Search among 12 crystals that contain hafnium for a density of 12.931 g/cm³ (tolerance 0.100 g/cm³). Each candidate run separately, PBE in VASP. Mean atomic mass of each candidate, already known:

| candidate | structure | mean atomic mass (u) |
|---|---|---|
| HfIn2SiO7 | Cm | 50 |
| Hf2Ti3C2N3 | Imm2 | 57 |
| ZrHf3P3C | Amm2 | 91 |
| HfTi2O6 | C2 | 41 |
| Hf2NiRu | Heusler | 129 |
| HfS2 | P4_2/nmc | 81 |
| HfTiC2 | Pmmn | 63 |
| HfNbO4 | I-4m2 | 56 |
| HfTiGe2 | Amm2 | 93 |
| Hf2NbWO8 | P1 | 63 |
| ZrHf2GeO8 | P-42m | 54 |
| HfNb2WSi4 | Pm | 83 |

Among crystals that contain hafnium, those with a higher mean atomic mass have mostly had a higher density in earlier results, so the search uses mean atomic mass as a guide.

Start with HfTi2O6: 3.158 g/cm³. This is too low, so the next candidate has a higher mean atomic mass: Hf2NiRu, with 129 u. It gives 12.885 g/cm³. Accepted as the crystal looked for. Total: two runs.